Finding the biaxial strain in the (0001) plane that gives LaHg2 (P6/mmm) its target Fermi velocity

Goal: find the biaxial strain in the (0001) plane at which the Fermi velocity of LaHg2 (P6/mmm) reaches 4.1 ×10⁵ m/s, within 0.1 ×10⁵ m/s. We run PBEsol calculations in Elk. We take structures that were relaxed beforehand with r2SCAN, not with the method of these calculations. The only settings we can calculate are -3, -2, -1 and 0 %.

We begin with 0 %, which yields 5.0 ×10⁵ m/s.
The value from the first run, at an end of the range, is too high. The search therefore continues on the remaining side with -2 %, and the result is 4.4 ×10⁵ m/s.
A straight line through the last two runs reaches the target at about -3.0 %. The nearest available setting is -3 %, and it gives 4.1 ×10⁵ m/s.
That is within the tolerance. The search takes three runs in total.